Finding a crystal with a set mean nearest-neighbour distance among crystals that contain rubidium

Which of 10 crystals that contain rubidium reaches a mean nearest-neighbour distance of 2.65 Å, within 0.03 Å? We answer this with PET-OMat-S in UPET 0.3.1, calculating one candidate at a time.

Below, we list the mean atomic mass that is already known for each candidate.

```
candidate    structure  mean atomic mass (u)
Rb2SnF6          P-3m1                  44.8
RbInTe2         I4/mcm                 113.9
Rb2CaSnBr6      P4/mmm                  80.9
RbBiTe2           R-3m                 137.4
CsRbGa2S4           C2                  60.8
RbVBr3        P6_3/mmc                  75.2
Rb2VCS           P-6m2                  53.2
RbKBa6           P-6m2                 118.6
RbFeNiAs2        I-4m2                  70.0
RbK3Se2Br12      P-4m2                  73.3
```

In earlier results, crystals that contain rubidium whose mean atomic mass is higher mostly show a mean nearest-neighbour distance that is larger. The choice of candidates relies on this.

RbInTe2 comes first and gives a mean nearest-neighbour distance of 3.09 Å. Too high, so we choose RbVBr3, whose mean atomic mass is lower at 75.2 u. Its result is 2.88 Å. Since the value is too high, we move to a lower mean atomic mass and calculate CsRbGa2S4 (60.8 u), which yields 2.64 Å. With this result inside the tolerance, the search is complete.